Dependence of the volume per atom of Na2BiSbO4 (C2) on the strain along [100] under uniaxial stress

At what strain along [100] under uniaxial stress does the volume per atom of Na2BiSbO4 (C2) come to 15.958 Å³, within 0.006 Å³? To find out, calculations were run with HSE06 in the unnamed code. Calculations are available only at the settings 0, +0.75, +1.5 and +2.25 %.

The first run, at +1.5 %, gives 15.916 Å³.
At this stage the value was too low. It is known that stretching a crystal usually gives it more volume. The search therefore turned to +2.25 %, and the result was 15.960 Å³.
The result falls within the tolerance, which ends the search after two runs.